## Screening films that contain zinc for a target ionisation energy

Among 12 films that contain zinc, I look for one with an ionisation energy of 5.64 eV, within 0.07 eV, calculating one candidate at a time with HSE06 in VASP. Before these calculations, PBEsol serves to relax the crystal structures.

We already have the band gap for every candidate from earlier calculations. They are:

| candidate | crystal structure | film | band gap (eV) |
|---|---|---|---|
| Zn3Hg3Se4S2(100) | – | 11 Å, S at the surface | 1.86 |
| ZnCdTe2(110) | I-42d | 8.9 Å | 2.48 |
| ZnBe3Se2S2(11-20) | R3m | 3.6 Å | 4.75 |
| ZnCdHgTe3(010) | Imm2 | 9.0 Å | 1.91 |
| ZnHgS2(11-20) | – | 8 Å, S at the surface | 2.43 |
| Mg4ZnO5(100) | – | 9 Å, Mg at the surface | 1.21 |
| Zn3Hg2SeS4(010) | Imm2 | 7.9 Å | 1.90 |
| ZnSnAs2(110) | I-42d | 8.3 Å | 1.02 |
| Sr2Zn2SbAsF2(100) | – | 8 Å, Sb at the surface | 1.12 |
| MgZn3O4(11-20) | P3m1 | 8.1 Å | 3.34 |
| MgZnCd2S4(11-20) | P3m1 | 10.0 Å | 3.20 |
| ZnGeN2(010) | Pna2_1 | 6.4 Å | 2.84 |

I let earlier results for films that contain zinc guide the choice. In those, the ionisation energy is mostly higher where the band gap is larger.

First comes ZnSnAs2(110). Its ionisation energy is 5.23 eV.

That is too low, so I take a crystal with a larger band gap next: Mg4ZnO5(100), whose band gap is 1.21 eV. It gives 5.25 eV.

The result falls short, so a crystal with a larger band gap comes next. For Zn3Hg3Se4S2(100) (1.86 eV) I get 6.23 eV.

After three runs, the search ends without a match. The results so far and the rule behind the search point to a crystal with a band gap between 1.21 eV and 1.86 eV, but none of the untried candidates lies in that range. The closest value comes from Mg4ZnO5(100), at 5.25 eV.